We look among 12 films with (100) faces for one with a maximum atomic spin moment of 1.0 μB, within 0.1 μB. Each candidate is calculated separately with PBEsol in GPAW with local orbitals. Before starting, it helps to collect what earlier calculations tell us about the density of states near the Fermi level of each candidate:

| candidate | crystal structure | film | DOS within 0.2 eV of the Fermi level (states/eV per atom) |
|---|---|---|---|
| CuSnO2(100) | I4mm | 7.7 Å | 0.515 |
| CaFe2AsP(100) | I4mm | 3.9 Å | 0.986 |
| CoRuSi2(100) | P2_1 | 9.1 Å | 0.475 |
| AlCo2Pt(100) | I4/mmm | 7.3 Å | 1.230 |
| InCo2Sb(100) | P2_1 | 4.9 Å | 1.167 |
| FeCo(100) | Cmmm | 4.2 Å | 1.321 |
| FeCo4(100) | C2/m | 3.6 Å | 1.151 |
| CoCu(100) | P4/nmm | 3.6 Å | 0.911 |
| TiVSiGe(100) | – | 7 Å, V at the surface | 0.775 |
| TiRuO4(100) | Cmmm | 6.5 Å | 0.695 |
| CaMnSn(100) | P4/nmm | 4.4 Å | 1.185 |
| CoCu4(100) | C2/m | 7.3 Å | 0.819 |

In earlier work on films with (100) faces, crystals with a higher density of states near the Fermi level mostly had a larger maximum atomic spin moment. We rely on this trend, within films with (100) faces, to pick the next candidate.

Starting with CoCu(100), we find a maximum atomic spin moment of 1.8 μB. The value exceeds the target, so TiRuO4(100), with a lower density of states near the Fermi level of 0.695 states/eV per atom, comes next and gives 0.0 μB. A straight line through the last two results puts the target at a density of states near the Fermi level of about 0.815 states/eV per atom. Of the crystals left, CoCu4(100) comes nearest (0.819 states/eV per atom), and it gives 1.5 μB. Fitting a straight line to the last two results points to a density of states near the Fermi level of about 0.778 states/eV per atom. The nearest candidate left is TiVSiGe(100) with 0.775 states/eV per atom, and we find 1.0 μB. The search ends here, since this is the crystal we wanted.